We seek the share of Cd replaced by Be at which CdTe (zinc blende) has a transverse speed of sound of 2.8 km/s, to within 0.1 km/s. The answer comes from PBEsol calculations run in Quantum ESPRESSO 7.5. Calculations are available only at 0, 25, 75 and 100 %.

The initial run is made at 75 % and gives 2.3 km/s. This value is too low. One run does not show which way to move, so a second run is made at 100 %. It gives 2.8 km/s. This result is within the tolerance. No further run is needed.